Search for the shear strain between [001] and [010] at which Mg6Te5Se (C2/m) reaches a given band gap

Goal: a band gap of 1.050 eV for Mg6Te5Se (C2/m), within 0.010 eV, by varying the shear strain between [001] and [010]. All runs use r2SCAN in the unnamed plane-wave code. Runs are possible only at 0, +1.2, +2.4 and +3.6 %.

The first run, at 0 %, gives 1.080 eV. The first run was made at an end of the range, and its value exceeds the target. This leaves settings on one side only, and +2.4 %, run next, gives 0.962 eV. With the target between the results at 0 % and +2.4 %, the run at +1.2 % gives 1.029 eV. The search ends without a match: the results for 0 % and +1.2 %, adjacent settings, lie on either side of 1.050 eV, yet both miss the tolerance. +1.2 % comes closest, giving 1.029 eV. Interpolating linearly between them gives about +0.7 %.